**Finding the strain along the line at right angles to a shortest lattice vector under uniaxial stress that gives GaInSeS (single layer) the wanted band gap**

This memo describes a search for the strain along the line at right angles to a shortest lattice vector under uniaxial stress at which GaInSeS (single layer) has a band gap of 1.233 eV, within 0.010 eV. Each run is a calculation with revPBE in FLEUR MaX-R8.1. Structural relaxation was done in advance with PBE, and these calculations start from the relaxed structures. The available settings are limited to 0, +1.2, +2.4 and +4.8 %, and no runs are possible between or beyond them.

The first run, at 0 %, gives 1.428 eV.

The starting setting sat at the edge of what is available, and the value it produced is too high. That leaves only settings on one side. Running +2.4 % next gives 1.331 eV.

A straight line through the last two runs reaches the target at about +4.8 %. The nearest available setting is +4.8 %, which gives 1.228 eV.

That result is close enough to 1.233 eV, and the search stops.